A target density among crystals that contain cadmium

A density of 4.9 g/cm³, within 0.2 g/cm³, is the target for a search among 14 crystals that contain cadmium. Each candidate is calculated in turn with r2SCAN in VASP 6.6.1. Known values of mean atomic mass for all candidates are given in the following table.

| candidate | structure | mean atomic mass (u) |
|---|---|---|
| MgCdO2 | R-3m | 42 |
| CdPbAs2 | Aem2 | 117 |
| CdCu2SnO4 | I4mm | 53 |
| Li2CdSi | P-6m2 | 39 |
| ScTaCdAs | Pmmn | 103 |
| Mg3CdTeS3 | P3m1 | 51 |
| MgZn2CdTe2Se2 | Cmm2 | 85 |
| ZnCdTe2 | I-42d | 108 |
| Cd5Te4Se | I-4 | 115 |
| Cd4TeS3 | Cm | 84 |
| Cd2PbTe2Se | Cm | 128 |
| CdHg3 | P6_3/mmc | 179 |
| Ga4CdSb4Se | R3m | 96 |
| ZnCdTe2 | Pmn2_1 | 108 |

The choice is guided by earlier results for crystals that contain cadmium, in which a higher mean atomic mass mostly came with a higher density. For Ga4CdSb4Se, the first candidate, a density of 5.5 g/cm³ is obtained. With the result too high, Cd4TeS3 is calculated next, as its mean atomic mass of 84 u is lower. The value obtained is 5.0 g/cm³. This crystal is therefore the one sought, and the search ends after two runs.